# Screening of films that contain iron for a given maximum atomic spin moment

Objective: a maximum atomic spin moment of 2.8 μB ± 0.1 μB among 8 films that contain iron. Method: LDA in the unnamed code, one candidate per run.

Earlier calculations give the following values of mean nearest-neighbour distance for the candidates.

```
candidate         crystal structure                    film  mean nearest-neighbour distance (Å)
Li2FeNiO4(100)                I-4m2                   3.9 Å                                 1.86
TiFe2(10-10)               P6_3/mmc                   7.9 Å                                 2.37
Fe3CoB2(110)                   Fmm2                   8.8 Å                                 2.03
FeCo2Pt3(11-20)                   –  8 Å, Fe at the surface                                 2.51
FeCo2Pt(010)                   C2/m                   7.7 Å                                 2.40
Fe3CoNiPt(11-20)               P3m1                   7.9 Å                                 2.35
FeCoNi(010)                    Imm2                   7.0 Å                                 2.39
NaFeO2(11-20)                  R-3m                   5.7 Å                                 1.95
```

Earlier results for films that contain iron show that those with a larger mean nearest-neighbour distance mostly have a larger maximum atomic spin moment. This guides the choice of candidates. First candidate: Fe3CoB2(110). Calculated maximum atomic spin moment: 2.3 μB. This is too low, so a crystal with a larger mean nearest-neighbour distance is next: Fe3CoNiPt(11-20), with 2.35 Å. It gives 2.7 μB. This is the crystal that was looked for, and the search ends.